The question here is which biaxial strain in the (010) plane gives OsB2 (Pmmn) a density of 12.42 g/cm³, within 0.03 g/cm³. It is answered by a series of r2SCAN calculations in the unnamed code. Calculations are available only at the settings -1.2, 0, +1.2 and +2.4 %.

A first calculation at 0 % gives a value of 12.82 g/cm³. It is established that stretching a crystal usually lowers its density. Since the value so far is too high, the search moved to +2.4 %, where the calculation gave 12.40 g/cm³.

The result falls within the tolerance, which ends the search after two runs. An interpolation between the calculated points places the exact value of 12.42 g/cm³ at roughly +2.29 %.